Tuning the volume per atom of BN (wurtzite) by uniaxial strain along z

Using PBEsol in the unnamed code, we search for the uniaxial strain along z that gives BN (wurtzite) a volume per atom of 6.05 Å³, within 0.01 Å³. Only the settings 0, +0.6, +1.2, +1.8, +2.4 and +3 % were available for the calculations.

Our first run is at 0 %, and it comes out at 5.88 Å³.

The value so far is too low. Since stretching a crystal usually gives it more volume, the next setting should lie on the side that corrects this, so we try +0.6 %, which gives 5.91 Å³.

A straight line through the last two runs reaches the target at about +3.40 %. The nearest available setting is +3 %, which gives 6.05 Å³.

That is close enough to the target of 6.05 Å³, and the search stops after three runs.